Calculations with PET-OMat-S in UPET were used to determine at which biaxial strain in the (001) plane the density of Si4GeSnO12 (C2) came to 3.09 g/cm³, within 0.01 g/cm³. Runs could be performed only at -2, -1, 0, +1 and +2 %.

A first run was made at 0 % and gave 3.21 g/cm³.

Because stretching a crystal usually lowers its density, and the value obtained so far was too high, the appropriate next setting was +2 %. It gave 3.09 g/cm³. This met the target within the tolerance, which concluded the search.